# Finding the biaxial strain in the (001) plane that gives Mg2ZnO3 (I4/mmm) a chosen density

My aim was to find the biaxial strain in the (001) plane for which the density of Mg2ZnO3 (I4/mmm) comes to 4.643 g/cm³ with an accuracy of 0.006 g/cm³. I did this with PBEsol in VASP. Runs were possible only at -0.75, 0, +0.75 and +1.5 %, so I had to choose from these values.

At -0.75 %, where I began, the value came out as 4.771 g/cm³. The value so far was too high. Since stretching a crystal usually lowers its density, I moved to 0 %, which gave 4.728 g/cm³.

The straight line through the two most recent points meets the target at about +1.48 %, so I chose +1.5 % as the nearest possible setting. This gave 4.641 g/cm³. Since this lies within the tolerance, I took it as the final result and stopped.